Using PET-OMat-S in UPET, I look for the biaxial strain in the (001) plane at which Pb4SeS3 (Pmmm) reaches a density of 7.599 g/cm³, within 0.020 g/cm³. Available settings: -3.6, -2.4, -1.2 and 0 %. Calculations at other settings are not possible.

I start at -2.4 % and obtain 7.711 g/cm³.

My current result is too high, and stretching a crystal usually lowers its density. I therefore chose 0 % and obtained 7.487 g/cm³.

The linear estimate from the last two runs is about -1.2 %. I run the closest setting, -1.2 %, and get 7.595 g/cm³.

The value is close enough to 7.599 g/cm³, so I end the search after three runs.